The aim is to identify, among 10 films with (0001) faces, a crystal whose ionisation energy is 6.6 eV within 0.2 eV. Candidates are calculated sequentially with LDA, using GPAW 26.7.0. The calculations used structures previously relaxed with PBEsol. The band gap of each candidate is known from earlier calculations and is listed below.

```
candidate      crystal structure                     film  band gap (eV)
Ge3N4(0001)               P6_3/m                    7.7 Å            0.8
YIn3O6(0001)                   –   10 Å, Y at the surface            1.8
Ga2O3(0001)                 R-3c                    6.7 Å            3.2
SiO2(0001)                P3_221                    9.1 Å            3.8
Al5GaO9(0001)                  –  13 Å, Ga at the surface            4.0
SiGe(0001)                  R-3m         19.2 Å, H-capped            0.7
Si3N4(0001)               P6_3/m                    4.4 Å            1.3
Al2O3(0001)                    –  13 Å, Al at the surface            4.9
GeO2(0001)                P3_121                    9.5 Å            3.5
Y2O3(0001)                 P-3m1                    5.8 Å            3.9
```

The selection relies on a trend seen in earlier results for films with (0001) faces: a larger band gap mostly accompanies a higher ionisation energy.

1. The first calculation, for Ge3N4(0001), gives 6.2 eV.
2. As the result lies below the target, Si3N4(0001) is chosen next for its larger band gap of 1.3 eV. It yields 6.1 eV.
3. The result for Si3N4(0001) moved away from the target, contrary to the rule of thumb, so the band gap alone does not determine the outcome. The search continues. With the value too low, the next choice is YIn3O6(0001), whose band gap of 1.8 eV is larger. The calculation gives 4.2 eV.
4. Contrary to expectation from the band gap, the result for YIn3O6(0001) is further from the target. The search proceeds with the remaining candidates. As the result lies below the target, Al5GaO9(0001) is chosen next for its larger band gap of 4.0 eV. It yields 6.6 eV.

This lies within the tolerance, which identifies this crystal as the one sought.